I searched for the strain along [001] under uniaxial stress at which the calculated volume per atom of Ti2NiIrSi2 (P2_1/m) equals 13.66 Å³ within 0.01 Å³. All runs used r2SCAN in the unnamed plane-wave code. Only a fixed set of settings could be run, namely -1.5, -0.75, 0, +0.75 and +1.5 %.

The first run, at 0 %, gave 13.73 Å³. It is known that stretching a crystal usually gives it more volume. Because the current value was too high, this pointed to −1.5 % as the next setting, and the run there gave 13.66 Å³. The result meets the target of 13.66 Å³ within the tolerance, which ended the search after two runs.